**Finding the biaxial strain in the (110) plane at which PbSe (rock salt) reaches a chosen in-plane stress**

For PbSe (rock salt), the question is what biaxial strain in the (110) plane gives an in-plane stress of -1.59 GPa, within 0.30 GPa. Runs at different settings were calculated in CP2K 2026.2 with LDA. No settings other than -2.4, -1.2, +1.2 and +2.4 % can be used in the calculations.

A first run is made at +1.2 %, and it gives 1.29 GPa. At this stage the value is too high. Since more stretching needs more tensile stress, the search moved to -1.2 %, and the calculation there gave -1.44 GPa. Since this lies within the tolerance, no further runs are needed.